I want to know at which pressure the band gap of KNbCu2Se4 (Ama2) comes to 1.40 eV, within 0.01 eV. To find out, I run PBE calculations in Quantum ESPRESSO 7.5. I can only run the calculation at the following settings: 0, 1, 2 and 4 GPa.

I begin at 0 GPa, which gives 1.44 eV. My first run used a setting at the end of the range, and its value came out too high. Only settings on one side remain, so I try 1 GPa next, which gives 1.40 eV. This result lies within the tolerance of the target value, so no further run is needed.